Using PBE in VASP 6.6.1, I searched for the pressure at which Ag2Te (F-43m) has a lattice parameter a of 6.596 Å, to within 0.007 Å. The available runs cover 0, 0.5, 1 and 2 GPa and nothing in between.

I start at 0 GPa and get 6.646 Å. With the value too high, I used what is known from physics: pressure usually shortens the lattice parameters. That pointed me to 0.5 GPa, and the run gave 6.627 Å. From a straight line through the last two runs I expect the target near 1.32 GPa, so I go to 1 GPa, the closest available. The result is 6.609 Å. Right direction, but not far enough. At 2 GPa the result is 6.576 Å. This search has no successful setting. Between the neighbouring settings 1 GPa and 2 GPa the result passes the target of 6.596 Å, but neither run lands within the tolerance. I record 1 GPa, at 6.609 Å, as the closest. A straight line between the two results crosses the target at about 1.39 GPa.